The target is an effective electron mass of 0.735 mₑ, within 0.030 mₑ. The candidates are 12 crystals that contain oxygen. One candidate at a time is calculated with PBE in FLEUR MaX-R8.1. These calculations start from structures relaxed with r2SCAN. The table below lists one value per candidate. That value is the minimum direct gap, taken from earlier calculations.

<table>
<tr><th>candidate</th><th>minimum direct gap (eV)</th></tr>
<tr><td>ZnIn4CdO8 (F-43m)</td><td>1.2</td></tr>
<tr><td>TiO2 (fluorite)</td><td>1.8</td></tr>
<tr><td>Sr2ZrPbO6 (Fm-3m)</td><td>2.8</td></tr>
<tr><td>MgO (rock salt)</td><td>4.9</td></tr>
<tr><td>LaScO3 (P3m1)</td><td>3.7</td></tr>
<tr><td>Ba2TiSnO6 (Fm-3m)</td><td>3.0</td></tr>
<tr><td>Sc3AlO6 (R-3)</td><td>4.2</td></tr>
<tr><td>HfO2 (fluorite)</td><td>3.8</td></tr>
<tr><td>HfPbO3 (cubic perovskite)</td><td>2.5</td></tr>
<tr><td>SrCaSn2O6 (Fm-3m)</td><td>1.6</td></tr>
<tr><td>ZrTeH2O6 (R-3)</td><td>3.4</td></tr>
<tr><td>HfAl2PbO6 (P4/mmm)</td><td>3.1</td></tr>
</table>

Earlier results for crystals that contain oxygen show a trend. Those with a larger minimum direct gap mostly have a larger effective electron mass. This guides the choice of candidate.

1. First, ZnIn4CdO8 is calculated. It gives 0.174 mₑ.
2. The value is too low. The search moves to a larger minimum direct gap. For TiO2, with 1.8 eV, the result is 0.724 mₑ.

With this result the search is complete after two runs. This crystal is the answer.